The pressure at which Ca4CI4 (I4/mmm) reaches a target volume per atom

The volume per atom of Ca4CI4 (I4/mmm) is to be brought to 30.2 Å³, within 0.2 Å³, by adjusting the pressure. Each setting is calculated with PBE using SIESTA 5.4.2. Calculations are available only at the following settings: 0, 1.5, 3 and 4.5 GPa.

The first run, at 3 GPa, gives 27.9 Å³.

As the result to date is too low, and because pressure lowers the volume per atom, the search moves to 0 GPa. This gives 30.1 Å³. This value is acceptable, being within the tolerance, and the search concludes with two runs in all.